For NiTeSe (P3m1), we vary the thickness of a film with (11-20) faces until the surface energy matches 0.589 J/m² within 0.003 J/m². All runs use PET-OMat-S in UPET 0.3.1. The available settings are limited to 3.7, 5.6, 7.4 and 9.3 Å.

At 3.7 Å, the first calculation yields 0.351 J/m². Because the first run already sits at the end of the available range and its result is too low, the search continues on the one remaining side with 7.4 Å, which yields 0.589 J/m². This satisfies the tolerance, and the search concludes.